**Finding among films with (001) faces a crystal with a target ionisation energy**

The target was an ionisation energy of 4.905 eV, with a tolerance of 0.200 eV, and the candidates were 12 films with (001) faces. Each run used PBEsol in VASP and covered a single candidate.

Each candidate's mean nearest-neighbour distance had been calculated earlier. The values were as follows.

```
candidate        crystal structure                     film  mean nearest-neighbour distance (Å)
Cs2NaAgCl4(001)                  –  11 Å, Na at the surface                                2.774
RbLiF2(001)                   C2/c                   11.6 Å                                2.045
BaO(001)                 rock salt                   16.8 Å                                2.633
ScNbO4(001)                   P2/c                    7.6 Å                                1.915
ScGaO3(001)                   Pnma                    7.5 Å                                1.960
Al2Ge2O7(001)                 C2/c                    9.1 Å                                1.748
NaCl(001)                        –  14 Å, Na at the surface                                2.783
HfPbO3(001)                   Pnma                    8.7 Å                                2.101
Mg2CdO3(001)                     –   7 Å, Mg at the surface                                2.149
Ti2GeO6(001)                    C2                    5.9 Å                                1.701
Sc2Al3N5(001)                    –  10 Å, Sc at the surface                                2.023
CaSe(001)                rock salt                   11.8 Å                                2.906
```

For films with (001) faces, earlier results indicated that a larger mean nearest-neighbour distance mostly went with a lower ionisation energy. We used this to choose among the candidates. Starting with ScNbO4(001), we found an ionisation energy of 6.520 eV. The last value exceeded the target, so Mg2CdO3(001), with its larger mean nearest-neighbour distance of 2.149 Å, was calculated next, giving 4.878 eV. This crystal fell within the tolerance, so the search was complete after two runs.